Calculations with SevenNet-0+D3(BJ) in SevenNet were run to find the share of Ge replaced by Si that brought the formation energy of Ge2N2O (Cmc2_1) to −1.47 eV/atom within 0.06 eV/atom. Runs were restricted to 0, 25, 50, 75 and 100 %.

At 50 %, the initial run yielded −1.20 eV/atom. The first value was above the target. A probe at 25 % was made next and yielded −0.92 eV/atom. The last two runs, joined by a straight line, indicated about 74 %. At 75 %, the closest available, the result was −1.48 eV/atom. That value lay within the tolerance, and the search was closed.